Target: a volume per atom of 18.373 Å³ for MoPb2O5 (C2/m), within 0.010 Å³. Setting to vary: strain along [010] under uniaxial stress. Each value is calculated with PBE in Quantum ESPRESSO. Only -2, -1, 0 and +1 % can be used as settings.

The search begins at 0 %, where the value is 18.580 Å³. We try −1 % next, because the value is too high and stretching a crystal usually gives it more volume. The run gives 18.481 Å³. Draw a straight line through the last two points. It hits the target near −2.1 %. The next run is at −2 % and gives 18.378 Å³. Close enough. The search stops after three runs.